I looked for the strain along [001] under uniaxial stress at which MnFeCo2Ni4 (C2/m) has a volume per atom of 10.556 Å³, allowing 0.009 Å³ either way, and used PBEsol in VASP for every run. The available settings are -3.6, -2.4, -1.2 and 0 %. No runs are possible between or beyond these values.

At 0 %, the first run gave 10.616 Å³. At this point the result was too high. It is known that stretching a crystal usually gives it more volume, and that told me which side to search on. The next setting was -2.4 %, with a result of 10.501 Å³. Drawing a straight line through the last two results, I expected the target near -1.3 %. The closest setting I could use was -1.2 %, which gave 10.559 Å³. Since this lies within the tolerance, no further runs were needed. The search took three runs in total.